At what share of Ba replaced by Sc does the lattice parameter c of BaSi2 (CdI2 type) reach 5.1432 Å, within 0.0100 Å? To be settled by HSE06 calculations in the unnamed code. We are restricted to 0, 11.11, 16.67 and 25 %. Any other setting cannot be run.

Run 1, at 25 %, gives 5.0995 Å.

A value below the target at the end of the range leaves only one direction open. The run with 16.67 % comes next and gives 5.1728 Å.

Search ended without a match. The target (5.1432 Å) falls between the results for 16.67 % and 25 %, which are adjacent settings, yet both are outside tolerance. 16.67 % comes nearest with 5.1728 Å. Linear interpolation puts the target at roughly 20.0 %.